Candidates from a set of 9 crystals of space group I4_1md are calculated in turn, with SevenNet-0 in SevenNet, until one has an elastic constant C33 within 10.0 GPa of 198.7 GPa. Earlier calculations give the mean nearest-neighbour distance for every candidate. The values are as follows.

<table>
<tr><th>candidate</th><th>mean nearest-neighbour distance (Å)</th></tr>
<tr><td>TiMoB2</td><td>2.10</td></tr>
<tr><td>NbP</td><td>2.53</td></tr>
<tr><td>RuWO4</td><td>1.98</td></tr>
<tr><td>WAs</td><td>2.56</td></tr>
<tr><td>MoAs</td><td>2.56</td></tr>
<tr><td>LaAuSi</td><td>2.77</td></tr>
<tr><td>TaAs</td><td>2.63</td></tr>
<tr><td>CrMoB2</td><td>2.03</td></tr>
<tr><td>Al2TeS2</td><td>2.34</td></tr>
</table>

The choice is guided by earlier results for crystals of space group I4_1md. In these, a larger mean nearest-neighbour distance mostly accompanies a lower elastic constant C33. The calculation for RuWO4, the first candidate, yields 292.9 GPa. This is too high, so a crystal with a larger mean nearest-neighbour distance is next: TiMoB2, with 2.10 Å. It gives 409.9 GPa. Contrary to the expected tendency, TiMoB2 lies further from the target than before. The mean nearest-neighbour distance alone does not decide the outcome, and the search goes on. Since the value is too high, the search moves to a larger mean nearest-neighbour distance. WAs, with 2.56 Å, gives 195.5 GPa. This crystal is the one sought, and the search ends.